Calculations at the PBE0@PBE level in GPAW are used here to find, one by one, which of 12 films with (001) faces that contain oxygen has an electron affinity of 5.3 eV, within 0.1 eV. The crystal structures used here had been relaxed beforehand with r2SCAN. Each candidate's band gap, taken from earlier calculations, appears in the following table.

```
candidate       crystal structure    film  band gap (eV)
SiO2(001)                P4_12_12   8.9 Å          6.412
ZnSi2SnO6(001)               C2/c   7.7 Å          5.020
HfO2(001)                    Pbca  10.1 Å          6.197
YNbO4(001)                   P2/c   5.3 Å          6.792
MgO(001)                rock salt  10.5 Å          5.906
SiGeO4(001)               P-42_1m  16.8 Å          3.703
TaNO(001)                    C2/m  12.8 Å          3.673
CsClO4(001)                 F-43m  12.1 Å          8.071
Hf2N2O(001)                  C2/c   4.8 Å          2.184
HfSnO4(001)                P2_1/c  10.7 Å          4.904
LaLuO3(001)                P2_1/m  13.3 Å          4.920
SnO2(001)                P4_2/mnm   8.0 Å          2.887
```

For films with (001) faces that contain oxygen, earlier results indicate that electron affinity mostly falls where band gap is larger. The search uses this to pick candidates. For the first candidate, YNbO4(001), the electron affinity comes out at 2.0 eV. Too low. Next is SnO2(001), whose band gap of 2.887 eV is smaller, with a result of 5.3 eV. That matches 5.3 eV closely enough, so the search stops after two runs.